### The maximum zone-centre phonon frequency without LO shift of crystals of space group P-3m1 and the search for a set value

Which of 10 crystals of space group P-3m1 has a maximum zone-centre phonon frequency without LO shift of 293.6 cm⁻¹, within 4.0 cm⁻¹? We calculate the maximum zone-centre phonon frequency without LO shift with PBE+D3(BJ) in GPAW, one candidate at a time. The table lists the bulk modulus for each candidate. These values come from earlier calculations.

| candidate | bulk modulus (GPa) |
|---|---|
| ReSeS | 54 |
| ZrSnS4 | 39 |
| PtSn2S6 | 43 |
| Ga2TeSe | 29 |
| GaInTeSe | 28 |
| GaInS2 | 33 |
| HfSnS4 | 38 |
| TiSnS4 | 42 |
| TaSnSe4 | 41 |
| GaInSe2 | 29 |

Earlier results for crystals of space group P-3m1 give a useful rule. A higher bulk modulus mostly comes with a higher maximum zone-centre phonon frequency without LO shift. So the bulk modulus guides the choice. The search begins with HfSnS4, which gives 355.1 cm⁻¹. This is too high. So the next crystal should have a lower bulk modulus. We take Ga2TeSe, with bulk modulus 29 GPa. It gives 294.1 cm⁻¹. So this is the crystal we were looking for.